Using PBEsol in GPAW, we look for the pressure at which the mean nearest-neighbour distance of Ge4TeSe3 (R3m) equals 2.673 Å to within 0.001 Å. For this question the available settings are 0, 2, 4 and 8 GPa. Intermediate values cannot be run.

We start at 0 GPa and obtain 2.678 Å. The result so far is too high, and pressure usually brings the atoms closer together. On that basis the search continues with 2 GPa, which returns 2.676 Å. The last two points, joined by a straight line, suggest about 5.0 GPa. We take the nearest available setting, 4 GPa, which gives 2.675 Å. Following a straight line through the last two runs leads to roughly 8.0 GPa. The closest available setting, 8 GPa, yields 2.670 Å. Between the neighbouring settings 4 GPa and 8 GPa the result crosses the target of 2.673 Å, but neither run is within the tolerance. We therefore report the closer one, 4 GPa, with 2.675 Å. A straight line through the two results suggests the target lies at about 5.6 GPa.